## Target band gap within crystals of space group I-42d that contain nitrogen

Target: a band gap of 0.926 eV, within 0.090 eV, among 10 crystals of space group I-42d that contain nitrogen. Calculations run one candidate at a time, with PBE in VASP 6.6.1. Earlier calculations give the mean nearest-neighbour distance of every candidate:

```
candidate,mean nearest-neighbour distance (Å)
Si2PbN4,1.8128
MgSnN2,2.0996
HfSi2N4,1.7950
Hf2SiN4,1.8448
InBN2,1.7631
GeSn2N4,1.9299
ScInN2,2.1319
TiSi2N4,1.7860
ZrSi2N4,1.7991
Si2GeN4,1.7685
```

For crystals of space group I-42d that contain nitrogen, earlier calculations found a smaller band gap mostly where the mean nearest-neighbour distance is larger. The next candidate is picked on that basis.

First candidate: Hf2SiN4, with a band gap of 1.585 eV. The value lies above the target. A larger mean nearest-neighbour distance is called for, and MgSnN2, at 2.0996 Å, gives 0.975 eV. Close enough to 0.926 eV, so this crystal is the one looked for.